This search looks for the pressure at which Ba4Zr3TiO12 (P4/mmm) reaches a band gap of 1.89 eV, within 0.01 eV. I ran the calculations with PBEsol in VASP 6.6.1. I can only run calculations at the following settings: 0, 2, 4, 6 and 8 GPa.

At 0 GPa, the first result was 1.84 eV.
I started at the end of the available range and got a value that was too low. That leaves only the settings on one side, and I continued with 4 GPa, which gave 1.89 eV.
The result lies within the tolerance of the target, so no further runs are needed.